**Biaxial strain in the (100) plane required for a given density of W3MoO12 (P4)**

At what biaxial strain in the (100) plane does W3MoO12 (P4) have a density of 6.564 g/cm³, within 0.020 g/cm³? Calculations with PBEsol in the unnamed code answer this. Runs exist for -3, -2, -1 and 0 % only.

The first run, at 0 %, gives 6.448 g/cm³.
It is known that stretching a crystal usually lowers its density. With the current value too low, the next run uses −1 % and yields 6.565 g/cm³.
That result meets the target of 6.564 g/cm³ within the tolerance, so no further runs are needed.
An exact value of 6.564 g/cm³ corresponds, by interpolation, to about −0.99 %.